## Selecting among crystals of space group R3c that contain oxygen by band gap

The search looks among 10 crystals of space group R3c that contain oxygen for one with a band gap of 5.50 eV, within 0.20 eV. Candidates are calculated one by one with PBE in Quantum ESPRESSO. Geometries were taken from a prior relaxation with PBEsol.

The table lists the known mean atomic mass of every candidate.

| candidate | mean atomic mass (u) |
|---|---|
| ZrZnO3 | 40.9 |
| HfZnO3 | 58.4 |
| NiBiO3 | 63.1 |
| MgTiO3 | 24.0 |
| ZnSiO3 | 28.3 |
| NaTaO3 | 50.4 |
| LuAlO3 | 50.0 |
| NaBiO3 | 56.0 |
| ScBiO3 | 60.4 |
| MgSiO3 | 20.1 |

Earlier data on crystals of space group R3c that contain oxygen show that the band gap is mostly smaller where the mean atomic mass is higher. This holds for crystals of space group R3c that contain oxygen and directs the search. First, NaBiO3 is calculated: 0.55 eV. The target lies above this value, so MgSiO3, at a lower mean atomic mass of 20.1 u, is calculated next: 5.50 eV. The search ends with this crystal, which meets the target of 5.50 eV after two runs.